Candidate by candidate, PBE calculations in GPAW test 12 films that contain phosphorus for a work function within 0.020 eV of 4.918 eV.

The following table collects the mean nearest-neighbour distance of each candidate, as known from earlier calculations.

| candidate | crystal structure | film | mean nearest-neighbour distance (Å) |
|---|---|---|---|
| K2PbPCl(100) | Cmmm | 6.5 Å | 3.0097 |
| NbP(110) | I4_1md | 4.7 Å | 2.4975 |
| Nb2AsP(100) | Imm2 | 6.8 Å | 2.4874 |
| B6P(10-11) | R-3m | 9.5 Å | 1.7560 |
| InBP2(11-20) | P3m1 | 5.5 Å | 2.0962 |
| TaNbP4(010) | Cm | 8.2 Å | 2.4144 |
| Ir2P(111) | antifluorite | 12.9 Å | 2.4009 |
| Nb2As3P(100) | C2/m | 13.8 Å | 2.6255 |
| InP(110) | rock salt | 5.9 Å | 2.7096 |
| MoP(11-20) | WC type | 11.4 Å | 2.4309 |
| CuSi2P3(11-20) | P3m1 | 7.5 Å | 2.2395 |
| TaVP2(100) | Imm2 | 9.7 Å | 2.3910 |

For films that contain phosphorus, earlier results link the two properties in opposite directions: where the mean nearest-neighbour distance is larger, the work function is mostly smaller. That pattern steers the search.

1. We begin with MoP(11-20), which gives 4.586 eV.
2. To raise the value, we try CuSi2P3(11-20), with a mean nearest-neighbour distance of 2.2395 Å, which is smaller. It returns 4.856 eV.
3. A linear estimate from the last two results points to a mean nearest-neighbour distance near 2.1955 Å. The closest candidate left is InBP2(11-20), at 2.0962 Å, which yields 4.934 eV.

The result meets the target of 4.918 eV, so this crystal is the answer.